Among 9 crystals of space group Pm that contain oxygen, one with an effective electron mass of 0.13 mₑ, within 0.02 mₑ, was sought. Candidates were calculated one after another with WC, using SIESTA.

Values of band gap from earlier calculations were available for all candidates and are given below.

| candidate | band gap (eV) |
|---|---|
| Mg2Ge5SnO8 | 1.07 |
| Zr2SnPb3O9 | 2.44 |
| MgZnCd2O4 | 0.55 |
| ZrHfGe2O8 | 3.00 |
| Mg2GeSn5O8 | 0.71 |
| Mg2Zn3Cd3O8 | 0.60 |
| ScZn2Al2InO8 | 2.47 |
| Mg2Ge3Sn3O8 | 0.89 |
| Mg2Zn5CdO8 | 1.01 |

For crystals of space group Pm that contain oxygen, earlier results indicated that the effective electron mass was mostly larger where the band gap was larger. This rule guided the search. The calculation for Mg2Ge5SnO8, the starting candidate, gave 0.44 mₑ. A candidate with a smaller band gap was needed because the result was too high. MgZnCd2O4, with 0.55 eV, gave 0.13 mₑ. The search ended here, since this was the crystal that had been sought.